Determination of the strain along [001] under uniaxial stress at which ScTaSi2O8 (I-4m2) attains a target mean nearest-neighbour distance

To locate the strain along [001] under uniaxial stress giving a mean nearest-neighbour distance of 1.714 Å (within 0.001 Å) for ScTaSi2O8 (I-4m2), a series of PBE calculations was run in CP2K 2026.2. The grid of settings comprised -2, -1, 0, +1 and +2 % only.

The search began at 0 %, where the value was 1.712 Å. The value obtained so far was too low. Since stretching a crystal usually moves its atoms apart, the next run used +2 %, which gave 1.716 Å. A straight line through the last two runs reached the target at about +1.0 %. The nearest available setting was +1 %, which gave 1.714 Å. With this result inside the tolerance, the search ended.

All runs described above are listed in the table below in the order in which they were performed.

```
strain (%)  mean nearest-neighbour distance (Å)
0                                         1.712
2                                         1.716
1                                         1.714
```